The question here is which of 13 crystals that contain zirconium has a band gap of 4.4 eV, within 0.2 eV. The band gap is calculated with rVV10 in Quantum ESPRESSO 7.5, for one candidate at a time. Before these calculations were made, the structures had been relaxed with a different method, PBE+D3(BJ).

What is known in advance is the mean atomic mass of each candidate, set out below.

| candidate | structure | mean atomic mass (u) |
|---|---|---|
| ZrCl4 | P2/c | 46.6 |
| ZrSnS4 | P3m1 | 56.4 |
| ZrSe2 | P4_2/nmc | 83.1 |
| ZrTeSe | P3m1 | 99.3 |
| ZrHfBr7Cl | P1 | 86.4 |
| Zr2Br5Cl3 | P1 | 68.8 |
| ZrHfO4 | C2/m | 55.6 |
| ZrSe2 | P2_1/c | 83.1 |
| ZrSe2 | CdI2 type | 83.1 |
| ZrHfBr3Cl5 | P1 | 68.7 |
| ZrP2H2O6 | P-3m1 | 22.8 |
| ZrSe2 | P6_3/mmc | 83.1 |
| ZrI4 | P2/c | 119.8 |

Earlier results for crystals that contain zirconium show that those with a higher mean atomic mass mostly have a smaller band gap. This guides the choice among the candidates.

1. Taking ZrSe2 (P2_1/c) as the first candidate, we obtain a band gap of 0.3 eV.
2. The value is below the target, and the next candidate is therefore ZrP2H2O6, whose mean atomic mass of 22.8 u is lower. Its result is 4.3 eV.

That agrees with 4.4 eV within the tolerance, so this crystal is the one we were looking for.